The question addressed here is at which thickness of a film with (11-20) faces the ionisation energy of GaAlP2 (P3m1) equals 5.619 eV to within 0.010 eV. Calculations with PBEsol in Quantum ESPRESSO 7.5 are used to answer it. The available runs are restricted to the settings 3.8, 5.8, 7.7 and 9.6 Å.

The initial run is made at 3.8 Å and gives 5.898 eV. Because the initial run was made at the extreme setting and its value was too high, the search could continue in one direction only. At 5.8 Å the value is 5.737 eV. The last change went the right way but fell short, so the next run is made further on, at 7.7 Å. It gives 5.704 eV. The direction of the last step was correct, but the target was not reached. Continuing to 9.6 Å gives 5.625 eV. This lies within the tolerance, and the search is complete after four runs.